Among 13 films with (10-10) faces, the target is a surface energy of 0.85 J/m² to within 0.07 J/m². Calculations use PBE in the unnamed code and treat one candidate at a time.

Values of mean nearest-neighbour distance from earlier calculations are available for all candidates and are shown in the following table.

| candidate | crystal structure | film | mean nearest-neighbour distance (Å) |
|---|---|---|---|
| BaCu(10-10) | P6_3/mmc | 11.6 Å | 2.8575 |
| Ni(10-10) | hcp | 8.6 Å | 2.4354 |
| ZnS(10-10) | P6_3mc | 4.4 Å | 2.1991 |
| Mg2CdO3(10-10) | P-3m1 | 10.8 Å | 2.0432 |
| TiAgGe(10-10) | P-62m | 17.5 Å | 2.6183 |
| CaLiAs(10-10) | P-62m | 18.6 Å | 2.8013 |
| TlBiTe2(10-10) | R-3m | 4.0 Å | 3.0737 |
| MnPtTe2(10-10) | P-3m1 | 3.7 Å | 2.7531 |
| TiS(10-10) | NiAs type | 5.6 Å | 2.4232 |
| PtSb2(10-10) | P-3m1 | 13.8 Å | 2.6695 |
| Ti2O(10-10) | CdI2 type | 15.5 Å | 2.1004 |
| AlGa2In3As3P3(10-10) | P31m | 6.2 Å | 2.4516 |
| PtBi2(10-10) | P31m | 5.8 Å | 2.7207 |

The search draws on a trend seen earlier for films with (10-10) faces: a larger mean nearest-neighbour distance mostly comes with a lower surface energy.

First, TiAgGe(10-10) is calculated. Its surface energy is 1.26 J/m².

Too high. Next is CaLiAs(10-10), whose mean nearest-neighbour distance is larger at 2.8013 Å. Result: 0.91 J/m².

This value matches the target of 0.85 J/m² within the tolerance, so the search ends with this crystal.